The task was to set the strain along [111] under uniaxial stress so that Cs2SnI6 (Fm-3m) had a minimum direct gap of 1.02 eV, within 0.01 eV. Calculations with GLLB-SC in GPAW 26.7.0 answered it. Before these calculations, the structures were relaxed with PBE. Runs were possible only at -2, -1, 0, +1 and +2 %.

We started at -1 %. The result was 0.97 eV. The result fell short. We needed a second point, so we ran at -2 %. The value was 0.94 eV. From the last two runs, a straight line gave about +0.7 %. We took +1 %, the closest available. It gave 1.02 eV. The target was 1.02 eV, and this result fell within the tolerance. The search ended.